### Finding the strain along [001] under uniaxial stress that gives AgPt3 (Cmmm) a target mean nearest-neighbour distance

The task is to find the strain along [001] under uniaxial stress at which AgPt3 (Cmmm) has a mean nearest-neighbour distance of 2.705 Å, to within 0.002 Å. The mean nearest-neighbour distance is calculated with PBEsol in VASP. Only the settings -1.5, -1, -0.5 and 0 % are available for the runs, so the answer has to be one of these.

The search begins with a run at -0.5 %, which gives 2.734 Å. The value so far is too high. Since stretching a crystal usually moves its atoms apart, the next setting to try is -1 %, which gives 2.720 Å. A linear estimate based on the last two runs gives about -1.54 %. Running at the nearest setting, -1.5 %, yields 2.706 Å. The search is therefore complete after three runs, with the result within the tolerance.